Our aim is a lattice parameter c of 7.426 Å for Ti2MoN3 (P-3m1), within 0.006 Å. The setting to vary is the pressure, and each run is a PBEsol calculation in Quantum ESPRESSO. Runs can be done at 0, 5, 10 and 20 GPa, but not at any setting in between or beyond.

A first calculation at 0 GPa yields 7.493 Å. Physics helps here: pressure usually shortens the lattice parameters. As the current value is too high, we move to 5 GPa. The result is 7.459 Å. A linear estimate from the last two runs points to about 9.9 GPa. We use 10 GPa, the nearest setting we can run, and obtain 7.427 Å. This lies within the tolerance, and we stop here after three runs.